We now ask at which biaxial strain in the (100) plane the volume per atom of Al3CoCu3 (Imm2) reaches 12.54 Å³, to within 0.01 Å³, and we answer this with calculations using PBEsol in SIESTA. In answering this, we are restricted to the settings at which a run can be made, namely 0, +0.75, +1.5 and +2.25 %.

Starting at 0 %, we obtain 12.45 Å³.

So far the result is too low. Physics tells us that stretching a crystal usually gives it more volume, and following that hint we move to +0.75 %, where the value comes out at 12.54 Å³. The target is met at +0.75 % with 12.54 Å³, and the search has taken two runs.